Among 11 crystals of space group P1, the one sought has a band gap of 1.763 eV, allowing 0.100 eV. Its band gap is obtained candidate by candidate with HSEsol in VASP 6.6.1. Structural relaxation preceded these calculations and was done with PBEsol. The mean atomic mass of each candidate is already known:

```
candidate,mean atomic mass (u)
Al12BiSb2As3P6,49.5
Al6Ga4In2As3P9,48.9
TiSiGe2N4O2,30.9
LiZnPTeSe3,66.8
Cd4AsPCl2,78.3
Zn4Cd6Te3SeS6,79.5
Al3Ga2InAs3P3,54.4
Rb2Au2IBr5,109.1
Ta2SbAsO8,57.2
Zn2Cd3TeSeS3,77.1
V2SbAsO8,35.5
```

Earlier results for crystals of space group P1 show that those with a higher mean atomic mass mostly have a smaller band gap. This guides the choice among the candidates. V2SbAsO8 comes first. Its band gap is 2.168 eV. Since the result exceeds the target, Al6Ga4In2As3P9 follows, its mean atomic mass being higher at 48.9 u. The result is 1.985 eV. Joining the two latest results by a straight line points to a mean atomic mass of roughly 65.2 u. LiZnPTeSe3, with 66.8 u, is nearest among those left and yields 1.925 eV. With the result too high, Cd4AsPCl2 is chosen for its higher mean atomic mass of 78.3 u. It returns 1.038 eV. The last two points, taken on a straight line, suggest a mean atomic mass of about 68.9 u. The best remaining match is Zn2Cd3TeSeS3, with 77.1 u, and its result is 1.751 eV. This is the crystal the search was looking for, found after five runs.